Candidates among films that contain sulfur for a required ionisation energy

An ionisation energy of 5.1 eV, within 0.1 eV, was sought among 13 films that contain sulfur by calculating one candidate at a time with PBE in GPAW 26.7.0. The structures used had been relaxed beforehand with PBEsol. The following table gives the band gap of the candidates, taken from earlier calculations.

```
candidate         crystal structure                    film  band gap (eV)
PbS(110)                  rock salt                   4.2 Å            1.7
Ge2TeS(11-20)                   R3m                   8.0 Å            0.8
LiScS2(11-20)                 P-6m2                   8.7 Å            1.6
ZnS(10-10)                 wurtzite                   6.6 Å            2.4
CdHgTeS(11-20)                 P3m1                   6.6 Å            1.4
GaInS3(10-10)                   R32                   3.7 Å            1.9
Zn2CdHgS4(11-20)               P3m1                   7.9 Å            1.8
SrSnS2(110)                       –  8 Å, Sn at the surface            1.0
PbSnS2(110)                  P4/mmm                   5.8 Å            1.4
CdS(11-20)                 wurtzite                  10.3 Å            1.8
GaInTeS(100)                 Pmn2_1                   8.2 Å            0.5
BiSI(010)                      Pnma                   8.3 Å            1.9
ZnSiS3(010)                      Cc                  22.2 Å            1.7
```

Among films that contain sulfur, a larger band gap has been found in earlier results to go mostly with a higher ionisation energy, and the choice of candidates was guided accordingly.

The first candidate is GaInS3(10-10), whose ionisation energy was calculated as 6.3 eV. A crystal with a smaller band gap was needed after this high value, and SrSnS2(110), at 1.0 eV, was calculated, giving 5.2 eV. The search was accordingly concluded, this crystal being the one that was looked for.